**Searching crystals that contain fluorine for a set minimum direct gap**

The task was to find, among 13 crystals that contain fluorine, one whose minimum direct gap was 2.0 eV within 0.2 eV. Candidates were calculated one at a time with PBE in GPAW.

The table below lists the formation energy of each candidate from earlier calculations.

<table>
<tr><th>candidate</th><th>formation energy (eV/atom)</th></tr>
<tr><td>CaIF (P6_3/mmc)</td><td>-2.68</td></tr>
<tr><td>BaHfO2F2 (R3m)</td><td>-3.36</td></tr>
<tr><td>BaPbCl2F2 (R-3m)</td><td>-2.29</td></tr>
<tr><td>PIF4 (P4/nmm)</td><td>-1.81</td></tr>
<tr><td>HfNF (P-1)</td><td>-2.41</td></tr>
<tr><td>Al2GaF9 (P-3m1)</td><td>-3.17</td></tr>
<tr><td>BaPtF6 (R-3)</td><td>-2.38</td></tr>
<tr><td>BaCdSbF (P4/nmm)</td><td>-1.80</td></tr>
<tr><td>CdPbF4 (P4/mmm)</td><td>-2.24</td></tr>
<tr><td>CsAuF2 (R-3m)</td><td>-1.35</td></tr>
<tr><td>PbClF (P6_3/mmc)</td><td>-1.74</td></tr>
<tr><td>CdCuF3 (P2/m)</td><td>-1.62</td></tr>
<tr><td>Rb3NaMg4F12 (Im-3m)</td><td>-3.21</td></tr>
</table>

Among crystals that contain fluorine, earlier results had shown that the minimum direct gap was mostly smaller where the formation energy was higher. We used this to pick candidates.

1. For the first candidate, CdCuF3, the minimum direct gap came out as 1.2 eV.
2. The result was below the target, so PIF4 came next, at a lower formation energy of -1.81 eV/atom. It gave 2.0 eV.

It met the target of 2.0 eV, so no further crystals were examined.